Finding the biaxial strain in the (001) plane that gives CdS (zinc blende) a wanted volume per atom

For CdS (zinc blende), the volume per atom is to be brought to 25.747 Å³, within 0.030 Å³, by choosing the biaxial strain in the (001) plane. Calculations with PBE in VASP at different settings settle the question. Calculations are available only at -3, -2, -1 and 0 %, so the answer has to be chosen from among these settings.

At 0 %, the first run gives a value of 26.094 Å³. We know that stretching a crystal usually gives it more volume. With the value so far too high, this tells us to continue with -2 %, and that run yields 25.758 Å³. Since this lies within the tolerance of the target value, we stop here, having made two runs in total.